# Required strain along [010] under uniaxial stress for a target transverse strain in Sc2In2P3F3 (C2)

For Sc2In2P3F3 (C2), which strain along [010] under uniaxial stress gives a transverse strain of -1.268 % within 0.100 %? Calculations with PBEsol in GPAW 26.7.0 answer this. We can run at -3, -1.5, +1.5 and +3 % and at no other setting.

Start at -3 %. Result: 1.360 %. The value so far is too high. Since a crystal that is stretched in one direction usually shrinks across it, the next setting is +1.5 %. It gives -0.652 %. A linear estimate puts the target near +2.9 %. The run at +3 %, the nearest available, gives -1.279 %. This is within the tolerance. The search ends after three runs.